The question for this entry: which of 11 films that contain yttrium has a density of states near the Fermi level of 3.52 states/eV per atom, within 0.05 states/eV per atom? We calculate the density of states near the Fermi level with PBE in VASP, one candidate at a time.

The following table collects the mean nearest-neighbour distance of the candidates from earlier calculations.

```
candidate	crystal structure	film	mean nearest-neighbour distance (Å)
NdY(11-20)	R-3m	3.6 Å	3.5556
Y2AlAu2Sn(10-10)	–	8 Å, Al at the surface	2.7562
YTiSi(100)	P4/nmm	6.1 Å	2.7159
BaY2Si3(100)	–	8 Å, Y at the surface	2.7881
YPdGe(110)	half-Heusler	6.8 Å	2.6564
YAlSi(110)	Cmcm	3.7 Å	2.6715
YCoIrSi2(100)	I-4m2	9.9 Å	2.4534
YCu(110)	–	7 Å, Y at the surface	2.9302
YAu(110)	CsCl type	5.1 Å	2.9279
LaY(10-10)	NiAs type	12.7 Å	3.5393
YNi(010)	Pnma	6.2 Å	2.6219
```

Earlier results for films that contain yttrium show that those with a larger mean nearest-neighbour distance mostly have a higher density of states near the Fermi level. We use this to guide the choice among the candidates.

We begin with YAu(110) and obtain 0.96 states/eV per atom. Below target, so we go to NdY(11-20), whose mean nearest-neighbour distance is larger at 3.5556 Å. Result: 3.53 states/eV per atom. The result lies within the tolerance, so this crystal is the one we wanted.